Searching crystals of three elements for a wanted effective electron mass

This search covers 9 crystals of three elements. The goal is an effective electron mass of 0.370 mₑ, within 0.020 mₑ. Candidates are calculated one at a time with AM05 in VASP. Before these calculations, all structures were relaxed with PBE.

We start from known values. The table shows the band gap of each candidate, taken from earlier calculations.

```
candidate        band gap (eV)
Cs3RbF4 (Cmmm)           5.290
Al4GaAs5 (Imm2)          1.355
Si2GeN4 (R3m)            2.463
ZrSi2O6 (C222)           5.176
Si2GeN4 (Pm)             3.410
AlIn2N3 (P3m1)           0.338
Si6GeC7 (R3m)            1.608
HfSi2O6 (C222)           5.021
SiSn3O8 (Pmmm)           0.821
```

The choice is guided by earlier results for crystals of three elements. In those, the band gap and the effective electron mass mostly increase together. A larger band gap therefore points to a larger effective electron mass.

First comes HfSi2O6. The calculated effective electron mass is 0.590 mₑ. We are above the target. Next is Si2GeN4 (Pm), with a smaller band gap of 3.410 eV. Its result is 0.403 mₑ. The result is above the target. The next candidate should have a smaller band gap. We take Si2GeN4 (R3m), whose band gap is 2.463 eV. It gives 0.375 mₑ. This is the crystal we were looking for. The search stops here.